Which pressure gives NbIrRu2O8 (Imm2) a density of 8.10 g/cm³, to within 0.01 g/cm³? r2SCAN runs in the unnamed plane-wave code settle this. Runs are possible only at the following settings: 0, 2.5, 5 and 10 GPa.

The first run, at 0 GPa, gives 7.83 g/cm³. 2.5 GPa is chosen next, because the value is too low and pressure raises the density. It gives 7.90 g/cm³.

A straight line through the last two runs reaches the target at about 9.6 GPa. The nearest available setting is 10 GPa, which gives 8.10 g/cm³. The result is close enough to 8.10 g/cm³, and the search is complete after three runs.